We want the biaxial strain in the (0001) plane at which GaInS2 (P6_3mc) has a minimum direct gap of 0.275 eV, to within 0.040 eV. The runs below use LDA in CP2K 2026.2. Keep in mind that the geometries come from an earlier relaxation with r2SCAN+D3(BJ). For this question, the choice is limited to -1.5, 0, +1.5 and +3 %, since those are the only settings at which runs are possible.

The first run, at 0 %, gives 0.768 eV. The value is above the target. With only one point we cannot tell the direction, so we try +3 %, which gives 0.271 eV. That meets the target within the tolerance, which ends the search after two runs.